A crystal with a density of 6.11 g/cm³, within 0.10 g/cm³, is sought among 9 crystals that contain zirconium. One candidate at a time is calculated with r2SCAN in the unnamed code. For all candidates, the mean atomic mass is known in advance, as listed below.

| candidate | structure | mean atomic mass (u) |
|---|---|---|
| Zr4SeS7 | R3m | 55.7 |
| ZrTi2NbSi6Ge2 | C222 | 49.5 |
| ZrTeO | P2_13 | 78.3 |
| Zr3Bi | P6_3/mmc | 120.7 |
| Zr2Pb2N3F3 | Pmmm | 69.6 |
| ZrHfSn | P-62m | 129.5 |
| Zr2TlC | P6_3/mmc | 99.7 |
| ZrTiO2 | P321 | 42.8 |
| ZrTiWSi6 | P2 | 54.6 |

We rely on a trend found in earlier results for crystals that contain zirconium. A higher mean atomic mass there mostly comes with a higher density. This trend informs which candidate to try.

Starting with ZrTeO, the result is 6.95 g/cm³. The result is above the target. A lower mean atomic mass is chosen next: Zr2Pb2N3F3, with 69.6 u, which gives 7.67 g/cm³. The rule of thumb fails for Zr2Pb2N3F3, whose result moved away from the target. The mean atomic mass does not account for everything. Since the value is too high, ZrTiO2 is taken next for its lower mean atomic mass of 42.8 u. The result is 6.10 g/cm³. This crystal meets the target within the tolerance. The search is complete.